This search determines the biaxial strain in the (001) plane that gives KF (rock salt) a band gap of 6.78 eV within 0.01 eV. Each run is an rSCAN calculation in GPAW. The calculations use geometries relaxed earlier with PBEsol. The available settings are limited to -1, 0, +1 and +2 %.

Starting at 0 %, the result is 6.89 eV.
This is above the target, and one run does not show which direction lowers it, so a second run is made at -1 %. It gives 6.96 eV.
The linear estimate from the last two runs is about +1.6 %. The closest setting that can be run is +2 %, and it gives 6.69 eV.
From a straight line through the two latest points, the target lies at about +1.0 %. At +1 %, the nearest setting, the result is 6.78 eV.
This is within the tolerance, and the search ends here.